Calculations with PBE+D3 in VASP are used to find the biaxial strain in the (100) plane at which the effective hole mass of Hg4PbS5 (Imm2) comes to 1.974 mₑ, to within 0.020 mₑ. The underlying structures are those obtained from an earlier relaxation with PBE. Calculations are available only at -2, -1, 0, +1 and +2 %.

The search begins at 0 %, where the result is 1.695 mₑ. The value is too low, and one run alone does not indicate the direction of change. A second run at -2 % is therefore made, giving 1.965 mₑ. This satisfies the tolerance. The search therefore ends, having required two runs in total.